For Ge3Te2Se (C2/m), we look for the pressure at which the density equals 6.202 g/cm³ to within 0.020 g/cm³. Each run uses PET-OMat-S in UPET. The available runs cover 0, 1, 2, 3 and 4 GPa and no other settings.

A first run at 3 GPa yields 6.294 g/cm³. The current result is too high, and pressure raises the density. The search accordingly continues with 2 GPa and obtains 6.194 g/cm³. That meets the target of 6.202 g/cm³ within the tolerance. The search ends after two runs.